This part of the data set asks at which biaxial strain in the (11-20) plane the volume per atom of NbCrCN (P3m1) reaches 10.155 Å³, within 0.020 Å³. The answer comes from calculations with SevenNet-l3i5 in SevenNet 0.13.0. Calculations exist at 0, +1, +2 and +3 %. Settings in between were not run.

A first run is made at 0 %. It gives 10.023 Å³. The current value is too low, and stretching a crystal usually gives it more volume. The search therefore moves to +2 %, which gives 10.296 Å³. A linear estimate from the last two runs gives about +1.0 %. The next run is therefore at +1 %, the nearest available setting, and the result is 10.163 Å³. That lies close enough to the target of 10.155 Å³, so no further runs are needed.

Below, the runs described in this section are gathered in one table, kept in the order in which they were made.

| strain (%) | volume per atom (Å³) |
|---|---|
| 0 | 10.023 |
| 2 | 10.296 |
| 1 | 10.163 |